A target minimum direct gap among sheets that contain sulfur

I searched 10 sheets that contain sulfur for a minimum direct gap of 1.559 eV, allowing 0.050 eV either way, calculating one candidate at a time with LDA in VASP 6.6.1.

Earlier calculations give the mean nearest-neighbour distance for all candidates. I list them below.

| candidate | form | mean nearest-neighbour distance (Å) |
|---|---|---|
| Bi2Te2S | 2 layers | 2.983 |
| Mo2Se3S | single layer | 2.442 |
| Sb2TeSeS | 3 layers | 2.807 |
| HfS2 | single layer | 2.511 |
| Al3TeSeS | single layer | 2.406 |
| In3TeSeS | single layer | 2.594 |
| GaInS2 | turned 180°, S over a hollow | 2.409 |
| W2Se3S | single layer | 2.451 |
| ZrTiSn2S8 | single layer | 2.450 |
| ZrHfSeS3 | single layer | 2.534 |

Earlier results show that, among sheets that contain sulfur, a larger mean nearest-neighbour distance mostly goes with a smaller minimum direct gap. This guided which candidate I tried next.

1. First I calculated HfS2 and got 1.885 eV.
2. That is too high, so I moved to a crystal with a larger mean nearest-neighbour distance: In3TeSeS, at 2.594 Å. It gave 1.528 eV.

The value is close enough to 1.559 eV, so this crystal is the one I wanted, found after two runs.